Among 11 crystals that contain phosphorus, the aim was to find one with an elastic constant C44 of 36.64 GPa, within 0.80 GPa. Each candidate was calculated separately with WC in SIESTA 5.4.2. The following table gives the formation energy of the candidates, which had been calculated earlier.

| candidate | formation energy (eV/atom) |
|---|---|
| In4Sb3P (P-4m2) | −0.068 |
| Al2AsP (R3m) | −0.529 |
| CaCdPF (P4/nmm) | −1.911 |
| SrCaPBr (P4/mmm) | −1.605 |
| SrGaCuP2 (I-4m2) | −0.602 |
| In3SbP2 (I-4m2) | −0.111 |
| AlInSbP (P-4m2) | −0.182 |
| ZnAlPSe (R3m) | −0.590 |
| SrCaPCl (P4/mmm) | −1.734 |
| Ga3CuP2Se2 (P-4m2) | −0.394 |
| SrCaPI (P4/mmm) | −1.364 |

The choice was guided by earlier results for crystals that contain phosphorus, in which a higher formation energy was mostly found together with a higher elastic constant C44. The first candidate was Ga3CuP2Se2, with a calculated elastic constant C44 of 46.53 GPa. This was too high, so a crystal with a lower formation energy was chosen next: SrGaCuP2, whose formation energy was −0.602 eV/atom. It gave 6.99 GPa. The last two results, joined by a straight line, pointed to a formation energy of about −0.446 eV/atom. The next candidate was therefore Al2AsP, with −0.529 eV/atom, and it gave 37.10 GPa. This identified the crystal that had been sought, so no more candidates were checked.